**Picking a crystal from crystals of space group I4/mmm that contain silver by its c-axis product of resistivity and mean free path**

In this example we had 8 crystals of space group I4/mmm that contain silver and wanted to find one with a c-axis product of resistivity and mean free path of 15.98 ×10⁻¹⁶ Ω m², within 0.30 ×10⁻¹⁶ Ω m². We calculated the c-axis product of resistivity and mean free path with PBE in VASP, one candidate at a time.

Earlier calculations had given us the volume per atom for each candidate. The table below lists them.

| candidate | volume per atom (Å³) |
|---|---|
| AgW4 | 16.545 |
| ScAg2 | 19.030 |
| Ti2Ag | 17.318 |
| YAg2 | 21.691 |
| NiAg3 | 16.007 |
| Ag2Pt | 16.857 |
| LuAg2 | 20.706 |
| YAg2P2 | 18.750 |

We used a trend seen in earlier results for crystals of space group I4/mmm that contain silver: those with a larger volume per atom mostly had a larger c-axis product of resistivity and mean free path. This guided which candidate we picked.

Our first calculation was for AgW4, which gave 10.42 ×10⁻¹⁶ Ω m². This was too low, so next we chose a crystal with a larger volume per atom: ScAg2, whose volume per atom is 19.030 Å³. It gave 16.13 ×10⁻¹⁶ Ω m². Since this matched the target of 15.98 ×10⁻¹⁶ Ω m² closely enough, we had found the crystal we wanted.